### Reaching a wanted ionisation energy in Hf3TiSe7S (single layer): a scan of the biaxial strain in its plane

The aim is to find the biaxial strain in its plane at which the ionisation energy of Hf3TiSe7S (single layer) reaches 5.52 eV, within 0.02 eV. Calculations with PBEsol in GPAW are used to answer this. At settings other than 0, +1, +2 and +4 %, no runs could be done.

The first run, at 0 %, gives 5.40 eV. With the first run at the limit of the range and its value too low, only the settings on the far side were left to try. +1 % came next and gave 5.51 eV. The result lies close enough to 5.52 eV to count as a match, and the search stopped here.